## Finding the pressure that gives SrTi2SnSe6 (P4/mmm) a target volume per atom

The aim is to find the pressure that brings the volume per atom of SrTi2SnSe6 (P4/mmm) to 23.644 Å³, with a tolerance of 0.100 Å³. Runs were done with PBE in VASP. It should be kept in mind that calculations are possible at 0, 1.5, 3, 4.5 and 6 GPa and at no other settings.

A first calculation was made at 0 GPa, giving 25.110 Å³. The value so far is too high. Since pressure lowers the volume per atom, the next run uses 3 GPa, which gives 24.041 Å³. From a straight line through the two most recent results, the target should be met near 4.1 GPa. The run was made at 4.5 GPa, the nearest possible setting, giving 23.585 Å³. The result is close enough to the target of 23.644 Å³, and three runs were needed in total.

All runs described above are listed below in the order in which they were carried out.

```
pressure (GPa)  volume per atom (Å³)
0                             25.110
3                             24.041
4.5                           23.585
```